Target: a band gap of 0.42 eV for HfS2 (CdI2 type), within 0.03 eV. Setting to vary: biaxial strain in the (0001) plane. Each value is calculated with LDA in GPAW. Runs are possible only at -3.6, -2.4, -1.2 and 0 %.

At 0 %, the first run gives 0.59 eV.
The first run used the setting at one end of the range, and its value came out too high. Only settings on one side remain, so -1.2 % is next. It gives 0.50 eV.
The last two runs define a straight line. It meets the target at roughly -2.3 %. At -2.4 %, the nearest setting, we get 0.37 eV.
The search ends without a match. The target of 0.42 eV falls between the results for -2.4 % and -1.2 %. These are neighbouring settings, but both miss the tolerance. We report -2.4 %, which gives 0.37 eV. Linear interpolation puts the target near -1.9 %.